### The formation energy of crystals of space group C2: locating a target value

Among 10 crystals of space group C2, one is to be found whose formation energy equals -1.07 eV/atom within a tolerance of 0.04 eV/atom. The candidates are calculated one after another, with LDA in SIESTA.

For each candidate, the mean nearest-neighbour distance has been calculated previously. These values are collected in the table.

| candidate | mean nearest-neighbour distance (Å) |
|---|---|
| LiSbTe2 | 2.943 |
| Ga3In2As5 | 2.482 |
| Al2Cu2TeS3 | 2.298 |
| MgZnSi2Sb2As2 | 2.470 |
| In2CuAuTe2Se2 | 2.524 |
| ScInSi2O7 | 1.710 |
| ZnCd2S3 | 2.391 |
| TaNbCN | 2.212 |
| NiRhAs2Se6 | 2.439 |
| Al2GaIn2As5 | 2.481 |

The selection is guided by earlier results for crystals of space group C2, in which a larger mean nearest-neighbour distance mostly accompanies a higher formation energy.

The first candidate is Ga3In2As5, and its formation energy is found to be -0.28 eV/atom. A value above the target calls for a crystal with a smaller mean nearest-neighbour distance. The choice falls on Al2Cu2TeS3 (2.298 Å), which yields -0.77 eV/atom. If the last two results are joined by a straight line, the target corresponds to a mean nearest-neighbour distance of roughly 2.185 Å. Among those not yet calculated, TaNbCN (2.212 Å) is nearest, and the result is -1.08 eV/atom. This crystal is therefore the one sought, and the search is ended.